The search concerns which of 13 crystals of space group R3m that contain molybdenum has a volume per atom of 16.4 Å³ to within 0.2 Å³. Candidates are evaluated one by one using r2SCAN in VASP.

For every candidate, the mean atomic mass is already available and is listed below.

| candidate | mean atomic mass (u) |
|---|---|
| MoSiC2 | 37.01 |
| TaWMoC2 | 96.95 |
| Ti3Cu7Mo3 | 67.41 |
| Ti3Mo2C2N3 | 40.15 |
| TaNbW5Mo | 161.13 |
| HfMoCN | 75.11 |
| ZrMoSiC | 56.82 |
| TaVMoC2 | 70.37 |
| TiMoCN | 42.46 |
| Ti3Co7Mo3 | 64.92 |
| ZrMoCN | 53.30 |
| TiTaW5Mo | 155.50 |
| TaMoSiC | 79.25 |

Earlier results for crystals of space group R3m that contain molybdenum show that a higher mean atomic mass mostly goes with a larger volume per atom, and this trend is used to guide the choice of candidates.

Calculation of the first candidate, TiMoCN, gives 10.0 Å³. A higher mean atomic mass is sought next because the value is too low, and TaNbW5Mo, with a mean atomic mass of 161.13 u, gives 16.4 Å³. The target of 16.4 Å³ is thus met by this crystal, and no further candidates were examined.